Using HSE06 in VASP 6.6.1, candidates among 9 films that contain aluminium are calculated one by one until one has an ionisation energy within 0.050 eV of 5.650 eV. The crystal structures were relaxed beforehand with another method, PBEsol.

The band gap of each candidate is known from earlier calculations:

| candidate | crystal structure | film | band gap (eV) |
|---|---|---|---|
| Al2SbAs(11-20) | R3m | 10.5 Å | 1.1 |
| Al3GaSb3P(010) | Cm | 4.2 Å | 2.1 |
| AlGa2Sb3(100) | Imm2 | 4.3 Å | 1.8 |
| AlInO3(10-10) | P6_3/mmc | 11.3 Å | 2.8 |
| AlCuTe2(110) | I-42d | 8.5 Å | 1.6 |
| AlGaPN(11-20) | P3m1 | 7.0 Å | 2.0 |
| Al4AsP3(010) | Cm | 3.9 Å | 2.9 |
| AlBN2(11-20) | P3m1 | 5.7 Å | 3.5 |
| YAlO3(11-20) | R-3c | 10.5 Å | 5.7 |

Earlier results for films that contain aluminium show that those with a larger band gap mostly have a higher ionisation energy. This guides the choice of the next candidate. The search begins with AlGa2Sb3(100), which gives 5.346 eV. Too low. Next is Al3GaSb3P(010), chosen for its larger band gap of 2.1 eV, and it gives 5.649 eV. This is the crystal that was looked for, so the search ends here.